# Selection of crystals of three elements by density

Among 10 crystals of three elements, one is sought whose density equals 7.50 g/cm³, to within 0.10 g/cm³. Candidates are calculated one after another with MACE-MPA-0+D3(BJ), using MACE 0.3.16.

The table below gives the mean atomic mass, known in advance, for every candidate.

<table>
<tr><th>candidate</th><th>mean atomic mass (u)</th></tr>
<tr><td>Ge2CO6 (C2)</td><td>28.1</td></tr>
<tr><td>La2AsN (Fd-3m)</td><td>91.7</td></tr>
<tr><td>Zr2Hf3S10 (P-3m1)</td><td>69.2</td></tr>
<tr><td>Bi3SbTe6 (Pm)</td><td>151.4</td></tr>
<tr><td>CdSn5O6 (Cm)</td><td>66.8</td></tr>
<tr><td>Ta3NbO10 (Pm)</td><td>56.8</td></tr>
<tr><td>Al7InN8 (P3m1)</td><td>26.0</td></tr>
<tr><td>B3AsP2 (I-4m2)</td><td>28.2</td></tr>
<tr><td>LiNbO3 (Pna2_1)</td><td>29.6</td></tr>
<tr><td>HfSeS (P6_3mc)</td><td>96.5</td></tr>
</table>

Earlier results for crystals of three elements show that those with a higher mean atomic mass mostly have a higher density, and this tendency guides the choice of candidates.

Starting with LiNbO3, the calculated density amounts to 4.56 g/cm³. This result is too low, so a crystal with a higher mean atomic mass is taken next: La2AsN, whose mean atomic mass is 91.7 u. It gives 6.66 g/cm³. As the result is too low, HfSeS is chosen next, its mean atomic mass of 96.5 u being higher. It produces 7.08 g/cm³. The value lies below the target. The next candidate is therefore Bi3SbTe6, with a higher mean atomic mass of 151.4 u, and its calculation yields 7.54 g/cm³. The result matches the target of 7.50 g/cm³, so this crystal is the one sought, found after four runs.